Using PBE+D3(BJ) in CP2K, we calculate the density of 11 crystals of three elements one at a time until one reaches 4.3 g/cm³, within 0.1 g/cm³.

The table below gives the mean atomic mass of each candidate, which is already known.

| candidate | structure | mean atomic mass (u) |
|---|---|---|
| KNaO | half-Heusler | 26.03 |
| Cs3CuO | P6_3/mmc | 95.66 |
| In4Sb3As | P-4m2 | 112.44 |
| LiSbO2 | R-3m | 40.17 |
| BaBiO3 | C2/m | 78.86 |
| Cs3KF4 | Pm-3m | 64.23 |
| As2P5I3 | Cm | 68.54 |
| AlGa2P3 | P6_3mc | 43.23 |
| AlGa2P3 | I-4m2 | 43.23 |
| NaAgCl2 | P4/mmm | 50.44 |
| In2PN | R3m | 68.66 |

Since earlier results for crystals of three elements show that a higher mean atomic mass mostly comes with a higher density, we choose the next candidate with this in mind.

1. KNaO is calculated first, and its density is 2.4 g/cm³.
2. Since the result is below the target, we turn to a crystal with a higher mean atomic mass, namely Cs3KF4 (64.23 u). It gives 4.0 g/cm³.
3. Drawing a straight line through the last two results, we expect the target near a mean atomic mass of 71.39 u. The closest remaining candidate is In2PN (68.66 u), which yields 5.5 g/cm³.
4. The value is too high. A lower mean atomic mass should help, so we take As2P5I3, whose mean atomic mass is 68.54 u, and obtain 4.3 g/cm³.

This is the crystal we were looking for, so the search ends here after four runs.